Which of 12 crystals of two elements has a minimum direct gap of 3.0 eV, within 0.1 eV? The minimum direct gap is calculated with PBE in Quantum ESPRESSO 7.5, one candidate at a time. The structures used here had been relaxed with PBE+D3(BJ) in a previous step.

The table below gives the known mean atomic mass of every candidate.

```
candidate,structure,mean atomic mass (u)
AsI3,P-31m,114
InTe,R3m,121
SnS2,I-42d,61
SiS2,Ibam,31
GeC,zinc blende,42
MoSe2,R3m,85
MgBr2,CdI2 type,61
SnS2,CdI2 type,61
WS2,P6_3/mmc,83
GeC,P6_3/mmc,42
Bi2Se3,R-3m,131
HfSe2,CdI2 type,112
```

The choice is guided by earlier results for crystals of two elements, in which a higher mean atomic mass mostly coincides with a smaller minimum direct gap.

Starting with SnS2 (I-42d), the result is 1.6 eV.

The result falls short of the target. The next candidate therefore has a lower mean atomic mass: SiS2 (31 u), which gives 3.0 eV.

This result lies within the tolerance, so this crystal is the one looked for.